### Finding the biaxial strain in the (100) plane that gives Sn4TeSeS2 (Pm) a chosen effective hole mass

We look for the biaxial strain in the (100) plane at which Sn4TeSeS2 (Pm) has an effective hole mass of 0.388 mₑ, within 0.005 mₑ, using GLLB-SC in GPAW. All calculations start from structures relaxed with rev-vdW-DF2. Only the settings -1, -0.5, 0, +0.5 and +1 % are available for runs.

The first run, at 0 %, gives 0.412 mₑ. We are above the target and cannot yet tell which way to move, so we run at -0.5 %. The result is 0.387 mₑ. The result lies within the tolerance, and the search is done after two runs.